Which of the 15 crystals that contain nitrogen has a minimum direct gap of 3.882 eV, give or take 0.100 eV? I checked one candidate at a time with PBE calculations in CP2K. For the geometries, I used structures relaxed with PBEsol. The mean atomic mass was already known for every candidate, as listed below.

```
candidate     structure  mean atomic mass (u)
SiGe2Sn3N8         C2/m                  45.8
Ga3In2AsN4           P1                  57.0
AlBN2            Pmc2_1                  16.5
Sc3GaN4            R-3m                  32.6
GaN         zinc blende                  41.9
HfGe5N8            R-3m                  46.7
MgSiN2            I-42d                  20.1
YScInN3            Cmmm                  48.5
ScAlIn2N4           R3m                  44.7
NbNO             P2_1/c                  41.0
AlGa2BN4             Pm                  29.2
TaGaPb2N4          P4mm                  90.1
ScGaN2            Fd-3m                  35.7
B2PN               P3m1                  16.7
Ga2B2PN3           Amm2                  29.3
```

Earlier results for crystals that contain nitrogen show that those with a higher mean atomic mass mostly have a smaller minimum direct gap, so I used that to guide the choice.

The first candidate was Ga3In2AsN4, and its minimum direct gap came out as 0.256 eV.

Too low, so I picked AlBN2, whose mean atomic mass of 16.5 u is lower. Its result was 4.721 eV.

The last two results, joined by a straight line, point to a mean atomic mass of about 24.1 u. Among those left, MgSiN2 is closest with 20.1 u. Its result was 3.877 eV.

Since this is within the tolerance, this crystal is the answer, found after three runs.